The aim of this search is to find the thickness of a film with (100) faces at which the electron affinity of K2PtH4 (I4/mmm) reaches 2.51 eV, within 0.04 eV. The question is answered with PBEsol calculations in GPAW. The calculations are possible at the settings 5.7, 8.5, 11.3 and 14.2 Å and at no others.

As a starting point, a run at 5.7 Å yields 1.80 eV.
With the first run at an extreme setting and its value too low, all remaining choices lay on one side. Of these, 11.3 Å was taken next. Its result was 2.40 eV.
The last step went in the right direction but not far enough, so the next run is made further on, at 14.2 Å. It gives 2.53 eV.
The value now agrees with the target of 2.51 eV within the tolerance, and the search is complete after three runs.